We looked for a density of states near the Fermi level of 1.446 states/eV per atom, within 0.060 states/eV per atom, among 13 crystals that contain niobium. One candidate at a time was calculated with r2SCAN+SOC in the unnamed code.

Earlier calculations provide the volume per atom for every candidate. These values are given in the following table.

```
candidate	volume per atom (Å³)
TaNb2W5 (I4/mmm)	16.6
TiNb2Si6 (C222)	14.4
NbV2C (Cmcm)	11.8
TaNb3 (Fm-3m)	18.0
TaNbP2 (Pmma)	16.1
NbRu (CsCl type)	15.8
NbMo (CsCl type)	16.7
Nb2AlC (R-3m)	14.8
Nb4VC2N3 (P-6m2)	10.7
TaNbN2 (Pmm2)	10.8
Nb2Mo2CN3 (P3m1)	10.5
Ta2NbVN4 (Pmm2)	10.3
NbW2Si6 (Fmmm)	13.8
```

Earlier results for crystals that contain niobium show that those with a larger volume per atom mostly have a higher density of states near the Fermi level. This trend guides the choice of candidates.

For the first candidate, Nb2Mo2CN3, the density of states near the Fermi level came out as 0.264 states/eV per atom. The last result fell short of the target. We therefore moved to a larger volume per atom and calculated TaNb3 (18.0 Å³), obtaining 1.431 states/eV per atom. It is therefore the crystal that was looked for. The search required two runs.